We look for the number of layers at which BN (P-6m2) has a band gap of 4.535 eV, within 0.009 eV, using revPBE calculations in VASP 6.6.1. Each crystal structure had been relaxed with rev-vdW-DF2 beforehand. Calculations are available only at the following settings: 1, 2, 3 and 5 layers.

Starting at 5 layers, the run gives 4.429 eV.

Starting at an extreme setting gave a value below the target. The remaining candidates therefore all lie on one side, and 3 layers is tried next. The result is 4.483 eV.

The direction was right, the step too small. A run at 1 layer, further on, gives 4.618 eV.

Since the target falls between the runs at 1 layer and 3 layers, we try 2 layers, between them, and obtain 4.533 eV.

The result is close enough to the target of 4.535 eV, and the search stops here.